## Selection from crystals of space group I-4m2 by mean nearest-neighbour distance

Among 10 crystals of space group I-4m2, a crystal with a mean nearest-neighbour distance of 2.0339 Å within 0.0300 Å is sought. The candidates are calculated one after another with LDA in CP2K. The table below lists the known mean atomic mass of each candidate.

\begin{tabular}{lr}
\hline
candidate & mean atomic mass (u) \\
\hline
Y2AsPO8 & 34.31 \\
GaIn2P3 & 65.38 \\
Si2Sn & 58.29 \\
GaIn2As3 & 87.35 \\
AlGa2N3 & 34.74 \\
Sc2AlN3 & 26.49 \\
SiGe & 50.36 \\
GaIn2N3 & 56.90 \\
AlGa2SbP2 & 58.36 \\
Ti4CN & 36.25 \\
\hline
\end{tabular}

Earlier results indicate that, within crystals of space group I-4m2, the mean nearest-neighbour distance mostly rises with the mean atomic mass: those with a higher mean atomic mass have a larger mean nearest-neighbour distance. The search was directed on this basis.

The search is begun with GaIn2P3, giving 2.4441 Å.

To lower the result, a crystal with a lower mean atomic mass is selected: AlGa2N3 (34.74 u). Its calculation yields 1.9081 Å.

The last two results, joined by a straight line, indicate a mean atomic mass of approximately 41.93 u. The candidate closest to this, Ti4CN (36.25 u), gives 2.0394 Å.

This crystal is therefore the one that was sought, and the search was concluded after three runs.